## Films that contain nitrogen: locating a crystal by its work function

Question: which of 12 films that contain nitrogen has a work function of 3.626 eV, within 0.060 eV? Work function was calculated one candidate at a time with r2SCAN+D3(BJ) in the unnamed plane-wave code.

The table lists the mean nearest-neighbour distance for each candidate, from previous calculations.

<table>
<tr><th>candidate</th><th>crystal structure</th><th>film</th><th>mean nearest-neighbour distance (Å)</th></tr>
<tr><td>Sc4InN5(100)</td><td>C2/m</td><td>13.8 Å</td><td>2.126</td></tr>
<tr><td>Sc2VN3(10-10)</td><td>P-3m1</td><td>13.3 Å</td><td>2.071</td></tr>
<tr><td>NbN(11-20)</td><td>NiAs type</td><td>6.0 Å</td><td>2.072</td></tr>
<tr><td>TiMoN(110)</td><td>I4_1md</td><td>4.4 Å</td><td>1.952</td></tr>
<tr><td>Hf4N3(100)</td><td>I4/mmm</td><td>11.2 Å</td><td>2.207</td></tr>
<tr><td>ScInN2(10-10)</td><td>R-3m</td><td>4.7 Å</td><td>2.098</td></tr>
<tr><td>CdCN2(10-10)</td><td>R-3m</td><td>5.1 Å</td><td>1.452</td></tr>
<tr><td>Sc4AlGaN6(010)</td><td>C2/m</td><td>4.6 Å</td><td>2.093</td></tr>
<tr><td>WMoN2(10-10)</td><td>P-3m1</td><td>9.8 Å</td><td>2.109</td></tr>
<tr><td>Sr2N(11-20)</td><td>R-3m</td><td>3.8 Å</td><td>2.351</td></tr>
<tr><td>MgMoN2(11-20)</td><td>P6_3/mmc</td><td>5.8 Å</td><td>1.982</td></tr>
<tr><td>Ti6NO2(11-20)</td><td>P-31m</td><td>10.2 Å</td><td>2.034</td></tr>
</table>

Among films that contain nitrogen, a larger mean nearest-neighbour distance has mostly gone with a smaller work function in earlier results, so the search uses that. The first run, for Ti6NO2(11-20), gives 3.536 eV. Since the value is too low, a smaller mean nearest-neighbour distance is needed. MgMoN2(11-20), with 1.982 Å, gives 3.346 eV. The rule of thumb fails for MgMoN2(11-20): its result is further from the target, so mean nearest-neighbour distance is not all that counts. Since the value is too low, a smaller mean nearest-neighbour distance is needed. TiMoN(110), with 1.952 Å, gives 3.610 eV. That is close enough to 3.626 eV to be within the tolerance, so this crystal is the one sought.